Among 8 films with (110) faces that contain phosphorus, we look for an electron affinity of 5.086 eV, within 0.030 eV. The electron affinity of each candidate is calculated in turn, with LDA in GPAW 26.7.0.

For each candidate, the mean nearest-neighbour distance is known from previous calculations. We list these values first.

| candidate | crystal structure | film | mean nearest-neighbour distance (Å) |
|---|---|---|---|
| Ga2SbP(110) | – | 8 Å, Sb at the surface | 2.3776 |
| GaP(110) | zinc blende | 7.7 Å | 2.3314 |
| BP(110) | – | 8 Å, P at the surface | 1.9068 |
| AlP(110) | zinc blende | 7.7 Å | 2.3196 |
| Ga2AsP(110) | – | 8 Å, As at the surface | 2.3477 |
| Zn2Ge2As3P(110) | – | 8 Å, P at the surface | 2.3427 |
| CuPN2(110) | I-42d | 6.2 Å | 1.6878 |
| B5P3N2(110) | – | 8 Å, N at the surface | 1.7288 |

Among films with (110) faces that contain phosphorus, a larger mean nearest-neighbour distance has mostly gone with a smaller electron affinity in earlier results. This tells us where to look first.

We begin with GaP(110), which gives 4.448 eV. To bring the result up, we pick a crystal with a smaller mean nearest-neighbour distance, namely BP(110) at 1.9068 Å. The calculation gives 5.447 eV. To bring the result down, we pick a crystal with a larger mean nearest-neighbour distance, namely AlP(110) at 2.3196 Å. The calculation gives 4.625 eV. After three runs, the search ends without a match. The results so far, together with the rule that guided the search, place the wanted crystal at a mean nearest-neighbour distance between 1.9068 Å and 2.3196 Å, but none of the untried candidates falls in that range. The closest result was that of BP(110), at 5.447 eV.